### Reaching a target mean nearest-neighbour distance in LiCl (rock salt) by varying the share of Cl replaced by Br

Which share of Cl replaced by Br gives LiCl (rock salt) a mean nearest-neighbour distance of 2.5737 Å, within 0.0090 Å? We find out by calculation with PBE in GPAW. Runs are available only at 0, 25, 50, 75 and 100 %.

First run: at 75 %, the result is 2.7147 Å. This value is too high. One run does not show which way to go. So a second run is made at 100 %, and it gives 2.7563 Å. Wrong direction. The run at 25 %, on the opposite side, yields 2.6223 Å. The value moved toward the target but did not reach it. We continue to 0 %, which gives 2.5708 Å. The result is close enough to 2.5737 Å. The search is complete after four runs. Exactly 2.5737 Å would correspond to about 1.4 %, interpolated between the runs.